## The minimum direct gap of crystals of two elements and a search for a target value

This part looks for a crystal among 9 crystals of two elements whose minimum direct gap is 7.27 eV, with a tolerance of 0.09 eV. Candidates are calculated one after the other with HSE06, using PySCF. The crystal structures used here had been relaxed beforehand with a different method, PBEsol.

The following table gives the mean atomic mass of all candidates, which is known beforehand.

```
candidate,mean atomic mass (u)
ZrC (zinc blende),51.62
SnO2 (rutile),50.24
AuI (wurtzite),161.94
GeSe (wurtzite),75.80
BaTe (rock salt),132.47
SiGe (Imm2),50.36
GeO2 (rutile),34.88
SiO2 (rutile),20.03
SnC (P6_3mc),65.36
```

Among crystals of two elements, the minimum direct gap has mostly been found to decrease as the mean atomic mass becomes higher in earlier results, so this helped decide which candidate to try next.

SiGe is calculated first, with a result of 1.12 eV.

The result lies below the target, so SiO2 is tried next, as its mean atomic mass is lower (20.03 u). It gives 7.30 eV.

This is within the tolerance of the target, so this crystal is the one that was looked for.